### HfC (rock salt): the strain along [001] under uniaxial stress needed for a wanted density

I search for the strain along [001] under uniaxial stress that brings the density of HfC (rock salt) to 12.831 g/cm³ ± 0.010 g/cm³, calculating with PBE in the unnamed plane-wave code. The settings I can compute are limited to -3, -2, -1 and 0 %.

My first run is at 0 %. It gives 12.575 g/cm³. The value so far is too low. Since stretching a crystal usually lowers its density, I moved to -2 %, which gives 12.741 g/cm³. The linear estimate from the last two runs is about -3.1 %. I run the closest setting, -3 %, and get 12.826 g/cm³. This meets the target within the tolerance, which ends the search after three runs.